We search 17 tin-doped crystals for a substitution energy of 1.23 eV within 0.20 eV, computing one candidate at a time with PBEsol in Quantum ESPRESSO. We start from known values. The next table gives the change in volume per atom of each candidate from earlier work.

| candidate | crystal structure | defect | change in volume (%) |
|---|---|---|---|
| AlGaIn2N4 | I-4 | Sn-doped, cell of 32 atoms | 0.757 |
| GaInN2 | R3m | Sn-doped, cell of 28 atoms | 0.625 |
| GaAlN2 | P3m1 | Sn-doped, cell of 32 atoms | 2.946 |
| SrYPb6 | Fm-3m | Sn-doped, cell of 32 atoms | -0.337 |
| Si3GeO8 | C2 | Sn-doped, cell of 24 atoms | 3.752 |
| AlGa2InO6 | R3 | Sn-doped, cell of 40 atoms | 1.015 |
| YScAl2N4 | P2/m | Sn-doped, cell of 32 atoms | 0.203 |
| ZnCdO2 | P3m1 | Sn-doped, cell of 32 atoms | -0.234 |
| MgAlInO4 | R3m | Sn-doped, cell of 28 atoms | 4.827 |
| Al2InAs3 | P3m1 | Sn-doped, −1% biaxial strain in the (0001) plane, cell of 24 atoms | 1.326 |
| Hf2TaNbN4 | P-6m2 | Sn-doped, cell of 32 atoms | 1.515 |
| Ti2Nb2CN3 | Pmmm | Sn-doped, cell of 32 atoms | 2.421 |
| AlRu | R-3m | Sn-doped, −1.5% biaxial strain in the (111) plane, cell of 32 atoms | 0.934 |
| MoN | P6_3/mmc | Sn-doped, cell of 32 atoms | 1.668 |
| Al4CuPt | R-3m | Sn-doped, cell of 24 atoms | 1.865 |
| In5BP2N4 | P3m1 | Sn-doped, cell of 36 atoms | 0.663 |
| WSiGe | I4mm | Sn-doped, cell of 27 atoms | 1.786 |

Among tin-doped crystals, those with a larger change in volume per atom mostly have a higher substitution energy in earlier results, and this guides our choice.

First you compute Sn-doped ZnCdO2 and get -1.02 eV. Too low, so you choose Sn-doped AlGa2InO6, whose change in volume per atom is larger at 1.015 %. The calculation gives 1.48 eV. A straight line through the last two results puts the target at a change in volume per atom of about 0.890 %. Of the candidates left, Sn-doped AlRu comes nearest with 0.934 %, and it gives 1.33 eV. The value is close enough to 1.23 eV, so this crystal is the answer.